A sequence of runs with MACE-MPA-0 in MACE is carried out to identify the biaxial strain in the (11-20) plane at which the in-plane stress of Ti2CO (R-3m) equals 7.316 GPa within 0.900 GPa. The settings considered here are restricted to -2, -1, +1 and +2 %.

Starting at -1 %, the calculation gives -4.509 GPa. It is known that more stretching needs more tensile stress. With the current value too low, the calculation was therefore repeated at +1 %, which yielded 4.082 GPa. A linear estimate from the last two runs places the target near +1.8 %. The closest setting available is +2 %, and it yields 7.716 GPa. With this value, the target of 7.316 GPa is met within the tolerance, so the search was ended after three runs.

In the table below, the runs are reproduced in the order in which they were made.

```
strain (%)  in-plane stress (GPa)
-1                         -4.509
1                           4.082
2                           7.716
```